Task: which of 10 crystals that contain antimony has a maximum zone-centre phonon frequency without LO shift of 221 cm⁻¹, within 7 cm⁻¹? We calculate the maximum zone-centre phonon frequency without LO shift with PBE+D4 in VASP 6.6.1, one candidate at a time. For each candidate, the mean nearest-neighbour distance is known from earlier work. Here are the values.

| candidate | mean nearest-neighbour distance (Å) |
|---|---|
| Li2CuSb (Heusler) | 2.7087 |
| Sb2Te3 (R-3m) | 3.0346 |
| RbLi2Sb (Heusler) | 3.1848 |
| InAlSb2 (P-4m2) | 2.7138 |
| AlInSbAs (Pmm2) | 2.5821 |
| B2SbAs (P-4m2) | 2.1362 |
| CsLi2Sb (Heusler) | 3.2952 |
| NaLi2Sb (Heusler) | 2.9310 |
| GaSb (wurtzite) | 2.6429 |
| Li2AgSb (Heusler) | 2.8033 |

Earlier results for crystals that contain antimony show a pattern. Those with a larger mean nearest-neighbour distance mostly have a lower maximum zone-centre phonon frequency without LO shift. This guides our choice. The first candidate is B2SbAs. The calculation gives 682 cm⁻¹. The result is too high. Next comes a crystal with a larger mean nearest-neighbour distance. We take RbLi2Sb (3.1848 Å) and get 224 cm⁻¹. This value is close enough to 221 cm⁻¹. We have found our crystal.